Screening of crystals of four elements by maximum zone-centre phonon frequency without LO shift

Among 10 crystals of four elements, a crystal with a maximum zone-centre phonon frequency without LO shift of 1833.6 cm⁻¹, within 20.0 cm⁻¹, is sought. Calculations with PET-MAD-S 1.6 in UPET 0.3.1 are carried out for one candidate after another.

Values of the volume per atom from earlier calculations are given below for all candidates.

| candidate | structure | volume per atom (Å³) |
|---|---|---|
| KAgPdBr4 | Pmmm | 29.7 |
| KAl2TlH8 | Cmmm | 11.5 |
| MgCd4Te3Se2 | I-4m2 | 32.0 |
| AlGa5As4P2 | Pmm2 | 22.0 |
| CdAu2SiTe4 | I-42m | 30.8 |
| ZrTi2Nb2N5 | R3m | 10.6 |
| ZnSnAsP | I2_12_12_1 | 23.9 |
| Hf4TiC2N3 | R3m | 11.6 |
| AlGa3In2P6 | P3m1 | 22.1 |
| GaIn5SbN5 | P3m1 | 17.5 |

For crystals of four elements, earlier results indicate that the maximum zone-centre phonon frequency without LO shift mostly falls as the volume per atom rises. Candidates were therefore chosen on this basis.

1. First, AlGa3In2P6 is calculated, giving a maximum zone-centre phonon frequency without LO shift of 452.0 cm⁻¹.
2. The last value lies below the target. Moving to a smaller volume per atom, KAl2TlH8 (11.5 Å³) is calculated, and 1824.8 cm⁻¹ is obtained.

The target of 1833.6 cm⁻¹ is matched within the tolerance by this crystal, and the search was closed after two runs.